Problem: which of 10 crystals that contain nickel has a maximum lasting d-shell moment of 1.06 μB, to within 0.10 μB? We calculate the maximum lasting d-shell moment with PBEsol+DMFT in w2dynamics 1.1.5 on the bands of Quantum ESPRESSO 7.5, one candidate at a time. The structures used here were not relaxed with the same method: they had been relaxed with PBEsol beforehand. The calculations assume a paramagnet at 600 K. From earlier calculations we have the following values of maximum instantaneous d-shell moment for the candidates.

```
candidate	structure	max. instantaneous moment of a d shell (μB)
FeNi3	Cu3Au type	2.7
Co3Ni5	P2/m	1.7
MnAlNiIr	Pmmm	3.7
MnNiF6	R-3	3.1
Ni3Sn	Cu3Au type	1.0
Fe2Ni2Pt5Si	P4/mmm	2.8
FeNi4Pd	P-3m1	2.5
NiPt2Sn	P4/mmm	1.0
CoNiPt4	P4/nmm	1.8
In2Ni2SnSb	P-4m2	0.9
```

For crystals that contain nickel, earlier results suggest a simple rule: a larger maximum instantaneous d-shell moment usually means a larger maximum lasting d-shell moment. We let this rule steer the search.

For FeNi4Pd, the first crystal we calculate, the maximum lasting d-shell moment is 2.11 μB. The value exceeds the target. Next is Co3Ni5, with a smaller maximum instantaneous d-shell moment, namely 1.7 μB. The calculation gives 1.09 μB. The answer is Co3Ni5: its result, 1.09 μB, meets the target. In total, two runs were needed.